Question: what biaxial strain in the (001) plane gives VCrNi8 (P4/m) a minimum optical phonon frequency of 177.82 cm⁻¹, within 1.00 cm⁻¹? Runs at several settings with PBEsol in the unnamed plane-wave code answer it. Only the following settings can be run: -2.4, -1.2, 0, +1.2 and +2.4 %.

Starting at 0 %, the value comes out as 165.24 cm⁻¹. The result lies below the target. To find the direction, a second point is calculated at +2.4 %. It gives 146.88 cm⁻¹.

Drawing a straight line through the last two points puts the target near −1.6 %. We run at −1.2 %, the closest setting, and get 173.89 cm⁻¹. The direction was right but the step too small. A run at −2.4 % gives 177.62 cm⁻¹. Since this lies within the tolerance, the setting is accepted and the search ends.

The following table sets out each of these runs in the order in which it was made.

| strain (%) | min. optical phonon at Γ (cm⁻¹) |
|---|---|
| 0 | 165.24 |
| 2.4 | 146.88 |
| −1.2 | 173.89 |
| −2.4 | 177.62 |